## Screening crystals of the NiAs type for a chosen elastic constant C33

Among 10 crystals of the NiAs type, I searched for one with an elastic constant C33 within 10.0 GPa of 238.7 GPa, calculating the candidates one at a time with r2SCAN in the unnamed code. I start from the mean nearest-neighbour distances obtained in earlier calculations, which the table below gives for each candidate.

```
candidate,mean nearest-neighbour distance (Å)
SiSn,2.828
NiSb,2.583
PtSb,2.771
SiPb,2.937
AuSi,2.629
ZrTe,2.931
NiS,2.364
InSn,3.082
AlRu,2.551
MoN,2.171
```

I relied on a trend seen in earlier results for crystals of the NiAs type: where the mean nearest-neighbour distance is larger, the elastic constant C33 mostly falls. A first run for AlRu gives 369.2 GPa. That is too high, so I turned next to a crystal with a larger mean nearest-neighbour distance: PtSb, whose mean nearest-neighbour distance is 2.771 Å. It gives 242.3 GPa. So this is the crystal that the search was meant to find, reached after two runs.